The share of Mo replaced by Cr is sought at which TiMoN2 (P-6) has a lattice parameter a of 5.068 Å within 0.006 Å. Each run is a PET-OMat-S calculation in UPET. Calculations are available only at 0, 33.3, 66.7 and 100 %.

Starting at 33.3 % gives 5.055 Å. The result falls short of the target, and one run cannot show the way, so a run at 66.7 % follows. It yields 5.015 Å. Since the last step led away from the target, the search turns to 0 %, giving 5.086 Å. No setting meets the tolerance. The target 5.068 Å lies between the results for 0 % and 33.3 %, but neither is close enough. The nearest is 33.3 %, with 5.055 Å. Linear interpolation reaches the target at about 19 %.

The runs above are tabulated in the order made.

| share replaced (%) | a (Å) |
|---|---|
| 33.3 | 5.055 |
| 66.7 | 5.015 |
| 0 | 5.086 |